Screening crystals of three elements for a target volume per atom

This search goes through 10 crystals of three elements, calculating the volume per atom of each in turn with LDA in ABINIT, until one reaches 19.5 Å³ within 0.4 Å³. The table below lists the mean atomic mass of each candidate, which is already known.

| candidate | mean atomic mass (u) |
|---|---|
| Sc3SnC (Pm-3m) | 53 |
| AlBN2 (P-4m2) | 16 |
| Al3GaO6 (R3) | 25 |
| LiGaC (half-Heusler) | 30 |
| CuPtSb2 (P-3m1) | 126 |
| HfAlAu2 (Heusler) | 150 |
| SrCaF4 (P4/mmm) | 34 |
| ZrSnO3 (cubic perovskite) | 52 |
| Al3P2N (I-4m2) | 26 |
| LiMgN (half-Heusler) | 15 |

The choice is guided by earlier results for crystals of three elements: where the mean atomic mass is higher, the volume per atom is mostly larger too.

First up: SrCaF4, with a volume per atom of 13.8 Å³.

Below target, so the search moves to a higher mean atomic mass: CuPtSb2 at 126 u gives 19.4 Å³.

This crystal is the one sought, matching 19.5 Å³. The search ends after two runs.